Finding the biaxial strain in the (100) plane that gives In7Au4Bi (Amm2) a wanted volume per atom

The task in this entry is to find the biaxial strain in the (100) plane at which the volume per atom of In7Au4Bi (Amm2) comes to 25.897 Å³, with a tolerance of 0.040 Å³. I use PBE in VASP 6.6.1. The available settings are limited to 0, +0.8, +1.6 and +2.4 %. No other settings can be run.

A first calculation at +2.4 % yields 26.146 Å³.

So far the result is too high. It is known that stretching a crystal usually gives it more volume. This points me to +0.8 %, and that run gives 25.813 Å³.

The target lies between the results at +0.8 % and +2.4 %, so I run next at +1.6 %, between the two. It gives 25.996 Å³.

The target of 25.897 Å³ lies between the results for +0.8 % and +1.6 %, which are neighbouring settings, but neither result is within the tolerance. The closest is +0.8 %, with 25.813 Å³. A straight line between the two results reaches the target at about +1.17 %.

The following table collects the runs I have described, kept in the order I ran them.

\begin{tabular}{lr}
\hline
strain (\%) & volume per atom (Å³) \\
\hline
2.4 & 26.146 \\
0.8 & 25.813 \\
1.6 & 25.996 \\
\hline
\end{tabular}